At what biaxial strain in the (001) plane does the density of CaGaN (P4/nmm) come to 4.52 g/cm³? A result within 0.01 g/cm³ is accepted, and each run is made with PET-OMAD-S in UPET. It is assumed that runs are possible at -1.6, -0.8, 0, +0.8 and +1.6 % and at no other settings.

A starting value of 4.30 g/cm³ is obtained at +1.6 %. The next setting is fixed by the observation that stretching a crystal usually lowers its density. As the present value is too low, the run is made at +0.8 %. It gives 4.36 g/cm³. A straight line through the last two runs reaches the target at about -1.33 %. The nearest available setting is -1.6 %, which gives 4.52 g/cm³. The required value, 4.52 g/cm³, is reproduced within the tolerance, and the search is concluded.